For NbGe2 (I4/mmm), the biaxial strain in the (001) plane is sought at which the in-plane stress comes to 4.954 GPa (within 0.500 GPa). Calculations with r2SCAN in the unnamed code were used for this. The available settings are limited to -1.5, -0.75, +0.75 and +1.5 %.

A first calculation was made at -1.5 %, giving -5.356 GPa. The value so far is too low. Since more stretching needs more tensile stress, the next run uses -0.75 %, which gives -2.614 GPa. From a straight line through the two most recent results, the target should be met near +1.32 %. The run was made at +1.5 %, the nearest possible setting, giving 4.644 GPa. The result is close enough to the target of 4.954 GPa, and three runs were needed in total.